# Searching crystals of three elements for a target effective electron mass

Which of 10 crystals of three elements has an effective electron mass of 0.548 mₑ, within 0.010 mₑ? Effective electron mass is calculated one candidate at a time with PBE+D3(BJ) in VASP. Before these runs, each structure was relaxed with PBEsol.

Minimum direct gap for each candidate, from earlier calculations:

```
candidate  structure  minimum direct gap (eV)
Zn5Se4S          R3m                    1.405
Na3LiS4        P-6m2                    1.183
BaLi4N2     I4_1/amd                    1.086
Si3Ge3N8          C2                    2.953
SrCa2F6        P-3m1                    7.369
Na5BrCl4      I4/mmm                    4.793
ZnIn2Te4         I-4                    0.938
Na3Ag2Cl5       Immm                    2.138
Li5BrCl4      I4/mmm                    6.088
K6ICl5          Cmmm                    4.645
```

Among crystals of three elements, a larger minimum direct gap has mostly gone with a larger effective electron mass in earlier results. The choice follows this. Beginning with Si3Ge3N8, the result is 0.355 mₑ. The value lies below the target, and a candidate with a larger minimum direct gap is taken: Li5BrCl4 (6.088 eV), which gives 0.449 mₑ. That is too low, so the next candidate has a larger minimum direct gap: SrCa2F6, with 7.369 eV. It gives 0.542 mₑ. This crystal meets the target of 0.548 mₑ within tolerance. Search ends.